## A crystal with a target longitudinal speed of sound among crystals of the Cu3Au type that contain aluminium

Here 11 crystals of the Cu3Au type that contain aluminium are screened for a longitudinal speed of sound of 7.1 km/s, within 0.1 km/s. The longitudinal speed of sound of each candidate is computed separately with r2SCAN in VASP 6.6.1.

For all candidates, the mean atomic mass is known in advance. It is listed in the following table.

| candidate | mean atomic mass (u) |
|---|---|
| AlPd3 | 86.6 |
| ZrAl3 | 43.0 |
| AlPt3 | 153.1 |
| La3Al | 110.9 |
| HfAl3 | 64.9 |
| ScAl3 | 31.5 |
| YAl3 | 42.5 |
| AlCu3 | 54.4 |
| Al3Cu | 36.1 |
| TiAl3 | 32.2 |
| AlNi3 | 50.8 |

The choice of candidates rests on earlier results for crystals of the Cu3Au type that contain aluminium. In these, the longitudinal speed of sound is mostly lower where the mean atomic mass is higher.

The first calculation is for AlPd3. It yields a longitudinal speed of sound of 5.1 km/s.

A result that is too low calls for a lower mean atomic mass. The candidate TiAl3 has 32.2 u. It yields 8.0 km/s.

A straight line through the last two results puts the target at a mean atomic mass of about 49.1 u. Of the crystals left, AlNi3 comes nearest (50.8 u) and gives 6.6 km/s.

A straight line through the last two points indicates a mean atomic mass of about 44.2 u, and ZrAl3, whose mean atomic mass of 43.0 u is the nearest among the rest, returns 7.1 km/s.

With this result, the target of 7.1 km/s is met within the tolerance. The crystal sought has thus been found.